# Finding the share of Cl replaced by Br that gives HgGeCl6 (single layer) a target band gap

At what share of Cl replaced by Br does the band gap of HgGeCl6 (single layer) reach 2.50 eV, to within 0.05 eV? This is answered with a series of PBEsol calculations in VASP 6.6.1. Calculations can be carried out only at 0, 16.7, 50, 83.3 and 100 %, so any answer is restricted to these settings.

The search begins with a run at 100 %. The result is 1.47 eV.

With the first run at the limit of the range giving too low a value, the remaining settings all lie on one side of it. Of these, 50 % is taken next. The result is 1.91 eV.

The last step went the right way but not far enough, so the next run is at 16.7 %. It gives 2.21 eV.

This moves towards the target without reaching it. Continuing in the same direction, 0 % gives 2.50 eV.

The result is close enough to 2.50 eV, and the search stops here after four runs.